Finding a crystal of the right formation energy among crystals with the rock-salt structure that contain bismuth

The question is which of 9 crystals with the rock-salt structure that contain bismuth has a formation energy of −0.8144 eV/atom to within 0.0100 eV/atom. The formation energy is obtained candidate by candidate from PET-OMat-S calculations in UPET 0.3.1. The following table gives the mean nearest-neighbour distance of every candidate, as found in earlier calculations.

| candidate | mean nearest-neighbour distance (Å) |
|---|---|
| DyBi | 3.1660 |
| LaBi | 3.3312 |
| YBi | 3.1701 |
| BiSb | 3.2015 |
| SmBi | 3.2221 |
| TbBi | 3.1779 |
| ScBi | 3.0200 |
| LuBi | 3.1222 |
| HoBi | 3.1547 |

To decide which candidate to try, we rely on earlier results for crystals with the rock-salt structure that contain bismuth, in which those with a larger mean nearest-neighbour distance mostly have a lower formation energy. For the first candidate, YBi, the calculation gives −0.8823 eV/atom. That is too low, so the next candidate should have a smaller mean nearest-neighbour distance: HoBi, with 3.1547 Å, which gives −0.8141 eV/atom. This crystal satisfies the target of −0.8144 eV/atom, which ends the search.